The task: find the thickness of a film with (100) faces that gives NaAg2SbS4 (I-42m) a mean nearest-neighbour distance of 2.412 Å, within 0.001 Å. We calculate with LDA in VASP 6.6.1. Only a fixed set of settings is available: 6.1, 9.1, 12.1 and 15.2 Å.

Run one uses 9.1 Å and yields 2.398 Å. Too low. To find the direction we need a second point. At 6.1 Å the result is 2.384 Å. The value moves away from the target. We go the other way, to 15.2 Å. The result is 2.412 Å. This is close enough. We end the search here.